**Adjustment of biaxial strain in the (110) plane to reach the required volume per atom of RbI (rock salt)**

At which biaxial strain in the (110) plane does the volume per atom of RbI (rock salt) come to 52.031 Å³, within 0.040 Å³? MACE-MPA-0 calculations in MACE 0.3.16 were used to find out. Only the settings -0.5, 0, +0.5 and +1 % were available for runs.

The first run, at −0.5 %, gave 51.471 Å³. It was known that stretching a crystal usually gives it more volume. As the current value was too low, the search moved to 0 %, which gave 51.756 Å³.

A straight line through the last two runs reached the target at about +0.48 %. The nearest available setting was +0.5 %, which gave 52.037 Å³. This satisfied the target value, 52.031 Å³, within the tolerance. The search was stopped after three runs.

The runs described above are listed below in the order in which they were carried out.

| strain (%) | volume per atom (Å³) |
|---|---|
| −0.5 | 51.471 |
| 0 | 51.756 |
| 0.5 | 52.037 |